Which of the crystals of space group P-62m has the phonon-limited resistivity at 300 K we want?

Calculations with PBEsol in the unnamed code are made one candidate at a time, to find which of 8 crystals of space group P-62m has a phonon-limited resistivity at 300 K of 4.0 μΩ cm, within 1.0 μΩ cm.

As a starting point, here is the Drude plasma energy of each candidate from earlier calculations.

| candidate | Drude plasma energy (eV) |
|---|---|
| ScTi5 | 2.9 |
| TaN | 3.3 |
| Pd5Mo | 3.1 |
| Pt5Mo | 4.0 |
| AlCu5 | 7.9 |
| VN | 3.1 |
| PtRu2 | 5.7 |
| Rh5Mo | 5.3 |

Previous results offer a hint for crystals of space group P-62m: where the Drude plasma energy is higher, the phonon-limited resistivity at 300 K is mostly lower.

Starting with VN, the calculation gives 18.7 μΩ cm.

Too high, then. Next is Pt5Mo, whose Drude plasma energy of 4.0 eV is higher, and it yields 43.9 μΩ cm.

Against expectation, Pt5Mo lands further from the target. Clearly Drude plasma energy alone does not decide the outcome, and the search continues. Since the value is above the target, AlCu5 follows, its Drude plasma energy of 7.9 eV being higher. It returns 3.5 μΩ cm.

This crystal fits, and the search ends here.